## Finding the strain along [001] under uniaxial stress that gives TaWAs2 (Pmm2) a chosen density

The question is which strain along [001] under uniaxial stress brings the density of TaWAs2 (Pmm2) to 12.951 g/cm³, within 0.005 g/cm³. Runs with PBEsol in GPAW are used to find it. Only the settings -1.5, -1, -0.5 and 0 % are accessible in the calculations.

The search begins at -1 %, which gives 13.011 g/cm³. The value obtained so far was too high. It is known that stretching a crystal usually lowers its density. The next run therefore used 0 %, on the side this points to. It gave 12.950 g/cm³. The result meets the target of 12.951 g/cm³ within the tolerance. No further run is needed, and the search ends after two runs. Interpolation between the calculated points gives about -0.016 % for exactly 12.951 g/cm³.